### Finding the strain along [100] under uniaxial stress that gives RuSn2 (I4/mcm) a chosen density

Calculations with PBEsol in VASP seek the strain along [100] under uniaxial stress at which the density of RuSn2 (I4/mcm) equals 9.756 g/cm³, within 0.007 g/cm³. Calculations are available only at -2.4, -1.6, -0.8 and 0 %.

At 0 %, the first result is 9.743 g/cm³.

The result so far was too low. Since stretching a crystal usually lowers its density, the next run used −0.8 %. It gave 9.777 g/cm³. Between the neighbouring settings −0.8 % and 0 %, the result crosses the target of 9.756 g/cm³. Both results remain outside the tolerance. Of the two, 0 % comes closest, with 9.743 g/cm³. By a straight line, the target would be reached at about −0.31 %.